### Screening crystals of space group P3m1 that contain chlorine by density

The aim was to find which of 10 crystals of space group P3m1 that contain chlorine had a density of 4.90 g/cm³, within 0.10 g/cm³. The density was calculated for one candidate at a time with PBEsol in GPAW 26.7.0.

For all candidates, the mean atomic mass was known beforehand:

```
candidate  mean atomic mass (u)
Cu2AsCl                    59.4
Cu2ICl                     72.4
Au2ICl                    139.1
Li2ICl                     44.1
LuCuNCl                    72.0
Cu2BrCl                    60.6
Zn2PCl                     49.3
Co2NCl                     41.8
Cu2AuCl3                   71.7
Cu5AuCl6                   60.6
```

The search drew on earlier results for crystals of space group P3m1 that contain chlorine, in which a higher mean atomic mass mostly coincided with a higher density. The search began with Zn2PCl, which gave 3.74 g/cm³. Too low. A higher mean atomic mass was sought, and Cu2AuCl3, at 71.7 u, gave 5.95 g/cm³. Since the value exceeded the target, Cu2BrCl was chosen for its lower mean atomic mass of 60.6 u. Its result was 4.94 g/cm³. This was the crystal sought, and the search for 4.90 g/cm³ ended after three runs.